For ZrMoN2 (P-3m1) we seek the strain along [1-100] under uniaxial stress that brings its density to 8.32 g/cm³, allowing a tolerance of 0.01 g/cm³. The calculations are run with LDA in SIESTA. The settings at which a run can be made are -2, -1, 0, +1 and +2 %, and none besides.

Starting at +1 %, the result is 8.28 g/cm³. As the current value is too low and stretching a crystal usually lowers its density, the search moves to 0 %. This gives 8.32 g/cm³. We are within the tolerance, so the search is complete.